The aim is to find the pressure at which Ge2TeSe (P4/mmm) reaches a density of 6.36 g/cm³, to within 0.01 g/cm³. We use LDA calculations, run in CP2K 2026.2. The settings we can compute are limited to 0, 0.5, 1, 1.5 and 2 GPa.

Our first run is at 0 GPa and gives 6.26 g/cm³.

So far the result is too low. We know that pressure raises the density, and that points the search toward 1 GPa. The run with 1 GPa gave 6.36 g/cm³. This meets the target of 6.36 g/cm³ within the tolerance, so no further runs are needed.